The question was which of 13 crystals of space group Imm2 came to a minimum direct gap of 4.706 eV, within 0.200 eV. Candidates were calculated one after the other with HSE06@PBE in GPAW. Before these runs, the structures had been relaxed using r2SCAN.

Known beforehand, the mean atomic mass of each candidate is listed below.

| candidate | mean atomic mass (u) |
|---|---|
| BaGe6N8 | 45.68 |
| Zr2Si3O10 | 28.45 |
| Ga3As2P | 65.00 |
| Mg2CdWSe6 | 81.87 |
| Cd3SeS2 | 80.05 |
| Zr2Pb4Sb2O13 | 69.66 |
| B3Sb2As | 58.48 |
| BaSrZr2O6 | 50.34 |
| SiGeSn2O8 | 38.84 |
| SrSi6N8 | 24.55 |
| Al3AsPN | 33.47 |
| Sn2SeS3 | 68.76 |
| Na5LiC6 | 16.16 |

For crystals of space group Imm2, earlier results showed mean atomic mass and minimum direct gap moving in opposite directions: where the mean atomic mass was higher, the minimum direct gap was mostly smaller. The candidates were chosen accordingly.

Started with Al3AsPN, which gave 1.213 eV. The last result was below the target. Next was Na5LiC6, chosen for its lower mean atomic mass of 16.16 u, and it gave 4.701 eV. That matched the target of 4.706 eV within the tolerance, and the search among crystals stopped here.